Target: a substitution energy of 2.267 eV, within 0.090 eV, among 14 point defects in crystals that contain selenium. Candidates are computed one by one using r2SCAN+rVV10 in the unnamed code.

Each candidate's change in volume per atom, from earlier calculations:

| candidate | crystal structure | defect | change in volume (%) |
|---|---|---|---|
| CdSe | rock salt | As-doped, cell of 54 atoms | -0.1 |
| GaCuHg2Se4 | I-4 | Zn-doped, cell of 40 atoms | -0.3 |
| TaWSe2S2 | P3m1 | Sb-doped, cell of 24 atoms | 1.6 |
| Pb6Te2Se3S | P3m1 | Li-doped, cell of 36 atoms | -2.0 |
| InSe | P-6m2 | Na-doped, cell of 32 atoms | -0.1 |
| W2Mo2Te5Se2S | Cm | As-doped, cell of 24 atoms | -1.4 |
| SrAgBiSe3 | P2_1/m | Hf-doped, cell of 24 atoms | -2.7 |
| Ge3SnSe3S | Pm | Bi-doped, cell of 32 atoms | 0.8 |
| HgSe | zinc blende | Bi-doped, cell of 32 atoms | 1.5 |
| MoSeS | P-6m2 | Cl-doped, cell of 24 atoms | -1.3 |
| PdSeS | P2_1/c | As-doped, cell of 24 atoms | -4.0 |
| TiSe | NiAs type | Hf-doped, cell of 36 atoms | 0.8 |
| Bi2SeO2 | I4/mmm | In-doped, cell of 25 atoms | -1.2 |
| PtSe2 | CdI2 type | Ru-doped, cell of 27 atoms | -3.5 |

Earlier results for point defects in crystals that contain selenium show that those with a larger change in volume per atom mostly have a higher substitution energy, which guides the choice.

For Hf-doped SrAgBiSe3, the first candidate, the result is -2.034 eV. Too low. Next is Sb-doped TaWSe2S2, with the larger change in volume per atom of 1.6 %, giving 2.265 eV. The target, 2.267 eV, is met within tolerance, so the search ends with this crystal after two runs.